I sought the biaxial strain in the (110) plane at which the density of CoSi2 (fluorite) comes to 5.109 g/cm³ with a tolerance of 0.007 g/cm³, running PBEsol calculations in Quantum ESPRESSO at several settings. The available data are limited to the settings -2.25, -1.5, -0.75 and 0 %.

At -2.25 %, the starting point, the result is 5.246 g/cm³.

The search has so far produced a value that is too high. As stretching a crystal usually lowers its density, the setting to try next is -0.75 %. Its result is 5.149 g/cm³.

On a linear estimate from the last two runs, the target lies at about -0.13 %. The next run was therefore at 0 %, which is as close as the settings allow, and it gives 5.105 g/cm³.

That is close enough to 5.109 g/cm³, and the search is complete.